### Dependence of the density of Sc2Zn2P2C (P-6m2) on biaxial strain in the (0001) plane

Target: a density of 4.21 g/cm³ ± 0.01 g/cm³ for Sc2Zn2P2C (P-6m2). Setting varied: biaxial strain in the (0001) plane. Method: PET-MAD-S 1.6 in UPET. Runs are available only at -3.6, -2.4, -1.2 and 0 %.

We begin at 0 % and obtain 4.12 g/cm³.
The current value is too low, and stretching a crystal usually lowers its density. This points to -1.2 % as the next setting. It gives 4.21 g/cm³.
The value falls inside the tolerance, and the search ends here.